The question here is which of 13 films with (111) faces has a surface energy of 0.4 J/m², within 0.1 J/m². The surface energy was calculated with PBE in VASP, for one candidate at a time.

For each candidate, the mean nearest-neighbour distance is already known from earlier calculations, as listed below.

```
candidate      crystal structure    film  mean nearest-neighbour distance (Å)
Cs2TeCl6(111)              Fm-3m   6.2 Å                                2.812
LiZn(111)                  Fd-3m   3.6 Å                                2.571
InNi3(111)            Cu3Au type   6.5 Å                                2.551
InAg3(111)            Cu3Au type   4.9 Å                                2.991
MgCd3(111)            Cu3Au type   7.7 Å                                3.148
Ru(111)                      fcc   8.8 Å                                2.612
Al(111)                      fcc  14.0 Å                                2.855
LaSn3(111)            Cu3Au type  11.1 Å                                3.270
Cs2PbCl6(111)              Fm-3m  18.8 Å                                2.840
HfIr3(111)            Cu3Au type   4.6 Å                                2.686
Ir2P(111)           antifluorite   6.5 Å                                2.380
Ag3Pd(111)            Cu3Au type   4.7 Å                                2.792
Au(111)                      fcc   9.4 Å                                2.929
```

In earlier results for films with (111) faces, the mean nearest-neighbour distance and the surface energy mostly move in opposite directions, so that a larger mean nearest-neighbour distance goes with a lower surface energy. We use this to pick candidates.

The first candidate is Ru(111), whose surface energy comes out as 2.4 J/m². The value lies above the target. A crystal with a larger mean nearest-neighbour distance is therefore next: LaSn3(111), whose mean nearest-neighbour distance is 3.270 Å. It gives 0.5 J/m². This crystal therefore meets the requirement, and no further candidates need to be calculated.